**Finding a match for a given effective electron mass in crystals that contain mercury**

Which of these 15 crystals that contain mercury has an effective electron mass of 0.13 mₑ, within 0.02 mₑ? We calculate the effective electron mass one candidate at a time, using PBE in Quantum ESPRESSO 7.5.

From earlier calculations, the minimum direct gap of every candidate is known. It is listed below.

```
candidate            minimum direct gap (eV)
La4ZnHgSe8 (I-4)                       1.448
Mg2CdHgTe4 (Cm)                        0.882
HgHF (half-Heusler)                    1.331
ZnHgS2 (P3m1)                          0.341
SrHgPbSe3 (P-6)                        0.887
NaHgAsS3 (Cc)                          1.821
Be3HgS4 (Cm)                           1.786
CuAuHgI4 (P222)                        0.395
Hg2B2O5 (P-1)                          2.784
K2Hg3Ge2Se8 (C2)                       1.386
ZnGa4HgS8 (C2)                         1.615
Mg3HgS4 (Cm)                           1.647
MgZn2HgS4 (P3m1)                       0.965
Zn6HgTe7 (R3m)                         0.370
Ca2HgB2O6 (R-3m)                       1.000
```

Earlier results on crystals that contain mercury are used here. In that group, the effective electron mass is mostly larger where the minimum direct gap is larger.

NaHgAsS3 is calculated first and gives 0.61 mₑ. The result is above target. We move to a smaller minimum direct gap and pick Zn6HgTe7 (0.370 eV). Result: 0.05 mₑ. By a straight line through the last two results, the target lies near 0.577 eV in minimum direct gap. CuAuHgI4 is closest at 0.395 eV. It gives 0.14 mₑ. This is the crystal that was looked for. The search ends after three runs.